This memo tracks a search on HfGaAu (P-6m2). The biaxial strain in the (0001) plane is varied until the volume per atom is 18.6 Å³ within 0.1 Å³. All runs use PBE in GPAW. The calculations cover 0, +1.5, +3 and +4.5 %. No other settings are available.

We begin at 0 % and get 18.3 Å³. The last result was too low. The next step follows because stretching a crystal usually gives it more volume. It is +1.5 %, which gives 18.6 Å³. This is within the tolerance. The search ends after two runs.